The objective is a transverse speed of sound of 2.63 km/s for GaAs (zinc blende), to within 0.01 km/s, by adjusting the pressure. Each run is a PET-OMAD-S calculation in UPET 0.3.1. Calculations are available only at the following settings: 0, 2, 4 and 8 GPa.

The starting point is 0 GPa. The result there is 2.67 km/s. With the first run at the limit of the range giving too high a value, the remaining settings all lie on one side of it. Of these, 2 GPa is taken next. The result is 2.65 km/s. Using a linear estimate from the last two runs, the target lies at about 4.0 GPa. The nearest available setting, 4 GPa, gives 2.63 km/s. The search ends at 4 GPa, where the value is 2.63 km/s, within the tolerance of the target.